### Which of the crystals that contain sulfur has the wanted volume per atom?

The aim is to find, among 12 crystals that contain sulfur, a crystal whose volume per atom is 29.3 Å³ within 0.5 Å³. We calculate one candidate after another, using MACE-MPA-0 in MACE 0.3.16. Each candidate comes with a known mean atomic mass, as listed below.

| candidate | mean atomic mass (u) |
|---|---|
| Sc2Ti2S7 (C2/m) | 37 |
| Pb8Se5S3 (Pmm2) | 134 |
| VS2 (Pbcn) | 38 |
| AlAgSiS4 (I-4) | 42 |
| SnS2 (Fd-3m) | 61 |
| Ge5Se2S3 (Imm2) | 62 |
| Mg3ZnS4 (P4/mmm) | 33 |
| EuTlSeS (R3m) | 117 |
| Zr2HfPb3S9 (P3m1) | 85 |
| ZrHfS4 (I-4m2) | 66 |
| GaInAg2S4 (I-42m) | 66 |
| Cd2Hg2SeS3 (P3m1) | 100 |

Among crystals that contain sulfur, a higher mean atomic mass has mostly gone together with a larger volume per atom in earlier results. This helps us decide which candidate to try.

1. Zr2HfPb3S9 goes first, with a volume per atom of 26.1 Å³.
2. Since this falls short, the next candidate should have a higher mean atomic mass. We take EuTlSeS, with 117 u, and get 29.2 Å³.

This crystal meets the target of 29.3 Å³ within the tolerance, which ends the search after two runs.